We require the share of S replaced by I that brings the distance to the site's neighbours of AlPS4 (I222) to 2.7942 Å (tolerance 0.0010 Å). Runs were made with VASP 6.6.1 at the rev-vdW-DF2 level. For this study, calculations are possible at 0, 4.17, 6.25 and 25 % and at no other setting.

Starting at 0 %, the value obtained is 2.1700 Å. The initial run was made at a limit of the range, and its value is below the target. With only one side left to explore, the next run is 6.25 %. The result is 2.7941 Å. That lies within tolerance, and no further runs are needed.